Identifying a crystal with a required volume per atom among crystals that contain titanium

This section describes a search among 10 crystals that contain titanium for a volume per atom of 16.229 Å³ (tolerance 0.300 Å³). Candidates were calculated sequentially with vdW-DF-C09 in SIESTA 5.4.2.

The table below lists the candidates together with their mean atomic mass, which is known in advance.

```
candidate,structure,mean atomic mass (u)
TiNbN2,P-6m2,42
TiSO,Cmmm,32
TiBrN,Pmmn,47
BaTiO3,cubic perovskite,47
TiWTe2Se2,P-6m2,107
TiNbGe2,Cmmm,72
KLaTi2O6,Amm2,37
TiSi,rock salt,38
Ti3NbN4,Pm-3m,37
Ba2TiSnO6,Fm-3m,54
```

For crystals that contain titanium, earlier calculations indicate that the volume per atom is mostly larger where the mean atomic mass is higher. This relation informed the order in which candidates were examined.

Starting with TiNbN2, the calculated volume per atom is 10.184 Å³.

As the result falls short of the target, we turned to Ba2TiSnO6, whose mean atomic mass is higher (54 u). The calculated value is 13.445 Å³.

The last two results, connected by a straight line, point to a mean atomic mass of around 64 u. Of those remaining, TiNbGe2 lies nearest at 72 u and yields 16.287 Å³.

The search thus ends with this crystal, whose value agrees with the target of 16.229 Å³ within the tolerance.